For ReWO6 (P4/mmm), the aim is a mean nearest-neighbour distance of 1.8852 Å within 0.0010 Å. The pressure is varied, and each setting is calculated with PBE in VASP. The available settings for this search are 0, 3, 6, 9 and 12 GPa, so the answer has to be taken from these alone.

We begin at 0 GPa, which yields 1.8994 Å. With the value too high, the choice of the next setting follows from the fact that pressure usually brings the atoms closer together. Accordingly, 3 GPa is tried next, and it yields 1.8917 Å. From a straight line through the latest two values, the target falls at roughly 5.5 GPa. Running the nearest setting, 6 GPa, gives 1.8845 Å. This lies within the tolerance, which completes the search.